Biaxial strain in the (001) plane as a means of setting the volume per atom of ThNi2Ge2 (I4/mmm)

We determine the biaxial strain in the (001) plane at which the volume per atom of ThNi2Ge2 (I4/mmm) reaches 16.620 Å³ to within 0.020 Å³, using r2SCAN calculations in the unnamed code. The search is restricted to the discrete settings -0.75, 0, +0.75 and +1.5 %.

Starting at +1.5 %, we obtain 17.025 Å³. The present value is too high. Because stretching a crystal usually gives it more volume, the appropriate next setting is +0.75 %, and this yields 16.890 Å³. From a linear estimate through the last two points, the target should lie at roughly -0.75 %. At -0.75 %, the closest available setting, we obtain 16.632 Å³. As this matches 16.620 Å³ within the tolerance, the procedure is complete after three runs.